Determination of the share of Sn replaced by Ge that yields a prescribed lattice parameter c in Sn3N4 (P6_3/m)

At which share of Sn replaced by Ge does the lattice parameter c of Sn3N4 (P6_3/m) come to 3.07 Å, within 0.02 Å? This is determined below with PBEsol in VASP. The settings considered here are restricted to 0, 16.7, 66.7, 83.3 and 100 %.

The first run, at 83.3 %, yields 3.14 Å. This value is too high, and a single run does not show in which direction to proceed, so a second run is made at 100 %. It gives 3.08 Å. With this value, the target of 3.07 Å is met within the tolerance, so the search was ended after two runs.